# Locating the pressure at which MoAsBr (R3m) attains a given density

We seek the pressure at which the density of MoAsBr (R3m) equals 6.89 g/cm³ to within 0.01 g/cm³. The calculations use PET-MAD-S 1.6+D3(BJ) as implemented in UPET. Runs are limited to 0, 0.5, 1 and 2 GPa, and no intermediate settings are available.

We begin at 0 GPa, which gives 6.76 g/cm³. So far the value is too low. It is known that pressure raises the density. The search therefore moves to 1 GPa, which gives 6.89 g/cm³. With this, the target of 6.89 g/cm³ is met within the tolerance, and the search stops here.